At which biaxial strain in the (010) plane does the density of Al4Sb3As (Cm) equal 4.12 g/cm³, within 0.01 g/cm³? Calculations with PBEsol in VASP settle it. Only -1.5, -0.75, 0, +0.75 and +1.5 % can be used. Other settings are not available for runs.

The first run is at +0.75 %. It gives 4.08 g/cm³. The value so far is too low. It is known that stretching a crystal usually lowers its density. The next setting is therefore -0.75 %. It gives 4.16 g/cm³.

The last two runs suggest, on a straight line, a setting of about 0.00 %. The nearest available one is 0 %. At 0 %, the value is 4.12 g/cm³. The result meets the target of 4.12 g/cm³ within the tolerance. The search stops after three runs.

The table lists all runs described above. They appear in the order they were made.

```json
[
  {"strain (%)": 0.75, "density (g/cm³)": 4.08},
  {"strain (%)": -0.75, "density (g/cm³)": 4.16},
  {"strain (%)": 0, "density (g/cm³)": 4.12}
]
```